The pressure is varied for HgCdTe2 (P3m1). The aim is a lattice parameter c of 7.480 Å, with a tolerance of 0.009 Å. VASP computes each run with PBEsol. The available settings are 0, 1, 2 and 4 GPa. No others can be used.

A run at 4 GPa comes first. It returns 7.347 Å. The value so far is too low. We know that pressure usually shortens the lattice parameters. The next setting is therefore 1 GPa. It gives 7.479 Å. This is within tolerance. The answer is 1 GPa, where the value is 7.479 Å. The search used two runs.